The aim is to find the biaxial strain in the (001) plane for which Al4Bi2O9 (Pbam) has a strain normal to the plane of 1.048 %, to within 0.100 %. Calculations with PBE, carried out in CP2K, serve this purpose. Only the settings -2, -1, +1 and +2 % are accessible to calculation.

An initial calculation at +2 % yields -0.854 %. The result so far is too low. The relation that a crystal that is stretched in a plane usually gets thinner across it determines the side on which the search continues, and the calculation at +1 % yields -0.452 %. The last two runs, joined by a straight line, indicate the target at roughly -2.7 %. The closest setting that can be used is -2 %, where the result is 1.070 %. The result is therefore close enough to the target of 1.048 %, and the search ends after three runs.